## Finding a crystal with a chosen longitudinal speed of sound among crystals of space group Cc

The question in this section is which of 9 crystals of space group Cc has a longitudinal speed of sound of 4.334 km/s, to within 0.200 km/s. The longitudinal speed of sound was calculated one candidate at a time with PBE in VASP 6.6.1.

Values of the mean nearest-neighbour distance from earlier calculations are available for all the candidates and are listed in the table.

```
candidate  mean nearest-neighbour distance (Å)
HfGeN2O                                 1.8405
SiSnN2O                                 1.7489
AlAgSeS                                 2.3845
LiPSe2                                  2.3989
TiSiN2O                                 1.7193
GaCuSeS                                 2.3449
ZrSiN2O                                 1.7396
SnCO4                                   1.6035
BaSeS                                   2.6069
```

In earlier results for crystals of space group Cc, the mean nearest-neighbour distance and the longitudinal speed of sound mostly move in opposite directions, with a larger mean nearest-neighbour distance going with a lower longitudinal speed of sound, and this guided the choice.

The search started with LiPSe2, giving a longitudinal speed of sound of 3.182 km/s. The value is below the target, so the next candidate has a smaller mean nearest-neighbour distance. This is GaCuSeS (2.3449 Å), which gives 4.745 km/s. As this is too high, a crystal with a larger mean nearest-neighbour distance was needed, and AlAgSeS, at 2.3845 Å, gives 4.372 km/s. This lies close enough to the target of 4.334 km/s, so the search ended with this crystal after three runs.